Tuning the mean nearest-neighbour distance of BiSbSeO2 (Cmmm) by biaxial strain in the (001) plane

Using GPAW with PBEsol, runs at several values of the biaxial strain in the (001) plane are made until the mean nearest-neighbour distance of BiSbSeO2 (Cmmm) is within 0.0010 Å of 2.4223 Å. Runs are available only at the following settings: -2.25, -1.5, -0.75 and 0 %.

Starting at 0 %, the calculation gives 2.4313 Å.

Going to -1.5 % is the natural next step, because the value is too high and stretching a crystal usually moves its atoms apart. The run at -1.5 % gives 2.4194 Å.

The target sits between what -1.5 % and 0 % give, so the run at -0.75 % comes next and yields 2.4256 Å.

Here the search runs out of settings. The result for -1.5 % and the result for -0.75 % sit on either side of 2.4223 Å, but neither is within the tolerance. Of the two, -1.5 % comes closest with 2.4194 Å. Joining the two results with a straight line reaches 2.4223 Å near -1.15 %.